### Effective electron mass of crystals of space group P3m1 that contain oxygen and selection of a candidate

The aim is to identify which of 9 crystals of space group P3m1 that contain oxygen has an effective electron mass of 0.16 mₑ, within 0.03 mₑ. The effective electron mass is calculated for one candidate at a time with PBEsol in CP2K 2026.2.

The table below lists the band gap of the candidates, as determined in earlier calculations.

```
candidate     band gap (eV)
SrHfCO                1.356
LaLuO3                4.022
BaSr2Ti2SnO9          2.456
SrGeCO                0.821
La5ScO9               3.236
Ba2SrTi3O9            2.134
ScInO3                2.017
BaSr2Ti3O9            2.001
YScO3                 3.626
```

Among crystals of space group P3m1 that contain oxygen, a larger band gap has mostly been found together with a larger effective electron mass in earlier results, and the search is guided accordingly. A first calculation for La5ScO9 gave an effective electron mass of 1.38 mₑ. As the last result is too high, SrHfCO, with a smaller band gap (1.356 eV), was calculated next and gave 0.43 mₑ. A straight line through the last two results put the target at a band gap of about 0.822 eV. Of the remaining candidates, SrGeCO came nearest (0.821 eV) and gave 0.15 mₑ. With this result inside the tolerance, the search among the crystals was concluded after three runs.